The change in volume per atom of Cu2IrReN6 (R-3) as a function of the pressure

The aim here is to find the pressure at which Cu2IrReN6 (R-3) has a change in volume per atom of -2.55 %, to within 0.20 %, using LDA in SIESTA 5.4.2. Runs can be carried out at 4, 8, 12 and 16 GPa but not in between or beyond these settings.

The first run, at 12 GPa, gives -3.91 %. Since the result is too low and the direction is not yet known, a second run at 4 GPa is needed. It yields -1.39 %.

A straight line through the last two runs reaches the target at about 7.7 GPa. The nearest available setting is 8 GPa, which gives -2.69 %. This meets the tolerance, and the search ends here, having taken three runs in total.